This search goes through 12 crystals of space group Fmm2, one at a time, until one shows a longitudinal speed of sound of 6.50 km/s within 0.20 km/s. Method: PBEsol in the unnamed plane-wave code.

From earlier calculations, volume per atom for each candidate is as follows.

| candidate | volume per atom (Å³) |
|---|---|
| MgCu2SiSe2S2 | 19.807 |
| Al3BAs2P2 | 19.019 |
| Nb4C3N | 11.146 |
| Zr3MoSi2 | 17.412 |
| Ga2Ag2TeSe3 | 25.595 |
| In2Ag2TeSe3 | 28.602 |
| ZrTa2MoSi2 | 16.084 |
| ZnCu2SnSe2S2 | 20.960 |
| CdCu2SiSe2S2 | 20.212 |
| AlB3As2P2 | 14.568 |
| Cs4AgAu3O4 | 26.112 |
| Zr3WSi2 | 17.368 |

Among crystals of space group Fmm2, a larger volume per atom has mostly gone with a lower longitudinal speed of sound in earlier results, so that guides which candidate to try.

Starting with Cs4AgAu3O4: 2.37 km/s.

To raise the result, the next crystal has a smaller volume per atom: AlB3As2P2, at 14.568 Å³. Its calculation gives 8.09 km/s.

A straight line through the last two results puts the target at a volume per atom of about 17.777 Å³. Of those left, Zr3MoSi2 comes nearest (17.412 Å³) and gives 6.59 km/s.

This is the crystal sought, and the search ends.